# Locating a target minimum direct gap among crystals that contain aluminium

A minimum direct gap of 0.64 eV, to within 0.06 eV, is the aim of a search among 12 crystals that contain aluminium. Candidates are calculated one at a time with PBE+D3(BJ) in VASP. Structures relaxed previously with PBEsol were used for these calculations.

For every candidate, the mean atomic mass is already available, as listed below.

```
candidate	structure	mean atomic mass (u)
Al4N3F3	C2	21
Al2BSbAs2	Imm2	56
Al2SbP	P3m1	52
Al2In4Sb3P3	Cm	81
Al2GaAsP2	Cm	43
AlIn4N5	C2/m	56
Na3AlP2	Ibam	26
AlIn3As4	Cm	84
AlInCu2O4	P-3m1	42
AlIn3P4	Cm	62
Al4AsP3	Cm	34
Al2InSbAs2	Imm2	73
```

Among crystals that contain aluminium, a smaller minimum direct gap is mostly seen where the mean atomic mass is higher, according to earlier results. This guides the selection.

AlInCu2O4 is calculated first and yields 1.39 eV.

This is too high, so a crystal with a higher mean atomic mass is taken next: AlIn3P4, with 62 u. It gives 1.22 eV.

Since the target has been exceeded, Al2In4Sb3P3 is chosen for its higher mean atomic mass of 81 u, and it gives 0.18 eV.

Linear estimation from the last two results gives a mean atomic mass of about 73 u. The nearest remaining candidate, Al2InSbAs2 (73 u), is calculated and gives 0.67 eV.

The target is met by this crystal, so no further candidates are examined.